# SrTe (rock salt): setting the lattice thermal conductivity at 300 K by strain along [001] under uniaxial stress

For SrTe (rock salt), the question is which strain along [001] under uniaxial stress gives a lattice thermal conductivity at 300 K of 11.56 W/(m K), to within 0.06 W/(m K). It is answered with PET-MAD-S 1.6+D3(BJ) calculations in UPET. Only the following settings can be calculated: -3, -2, -1 and 0 %.

First run: 10.81 W/(m K) at 0 %. The first run used a setting at one end of the available range, and its value was too low. Only settings on one side therefore remain, and the next is -2 %, which gives 11.60 W/(m K).

That is close enough to 11.56 W/(m K), and the search finishes here. Interpolation between the runs puts exactly 11.56 W/(m K) at about -1.90 %.